**Finding the right strain along [010] under uniaxial stress for a chosen volume per atom in TaMo5N6 (C2/m)**

We look for the strain along [010] under uniaxial stress that gives TaMo5N6 (C2/m) a volume per atom of 9.882 Å³, within 0.010 Å³. Each run is a PBEsol calculation in VASP 6.6.1. Runs were possible at a fixed set of settings only. These were -2.4, -1.2, 0, +1.2 and +2.4 %.

The first run is at 0 %. It gives 9.943 Å³.
It is known that stretching a crystal usually gives it more volume. With the value too high, the search turns to -1.2 %. The result there is 9.885 Å³.
That is within the tolerance, and the search ends.